Among 16 crystals of space group P-43m, the search looks for a band gap of 0.9 eV, within 0.1 eV. Each candidate is calculated in turn with MS2 in GPAW. Structures were relaxed beforehand with PBEsol. Already available for all candidates is the mean atomic mass:

```
candidate   mean atomic mass (u)
AlB3N4                     14.43
Na2Cd3Te4                  99.29
ZnCd3Se4                   89.81
Na2Cd3Se4                  77.68
AlIn3N4                    53.43
SiSn3C4                    54.03
Li3TaS4                    41.25
Rb4WS4                     72.66
Li4Mg4AsP3                 24.40
Na3TaS4                    47.27
NbCu3Te4                   99.24
TaCu3S4                    62.48
Li4Mg4As3P                 31.73
NbCu3Se4                   74.93
TaAu3S4                   112.51
NbCu3S4                    51.47
```

Earlier results for crystals of space group P-43m show that those with a higher mean atomic mass mostly have a smaller band gap. This guides the choice here. The first candidate is NbCu3Se4. Its band gap comes out at 1.5 eV. The result exceeds the target, so the search moves to a higher mean atomic mass: ZnCd3Se4 (89.81 u) yields 1.1 eV. On a straight line through the last two points, the target lies near a mean atomic mass of 97.25 u. NbCu3Te4 (99.24 u) is nearest and yields 1.0 eV. This crystal is the one looked for, found after three runs.